**Determination of the share of Br replaced by I at which Li4BrCl3 (R-3m) attains a specified lattice parameter c**

Calculations with MACE-MPA-0 in MACE 0.3.16 are used to establish the share of Br replaced by I that gives Li4BrCl3 (R-3m) a lattice parameter c of 37.0710 Å, to within 0.0500 Å. Only the settings 0, 33.3, 66.7 and 100 % can be used for runs.

Starting at 0 %, the calculation yields 36.4515 Å. At the outermost setting used in the first run, the value came out too low, which leaves only the settings on one side. Of these, 66.7 % is taken next and gives 37.0644 Å. The tolerance is met, and no further runs are needed. In all, two runs were made.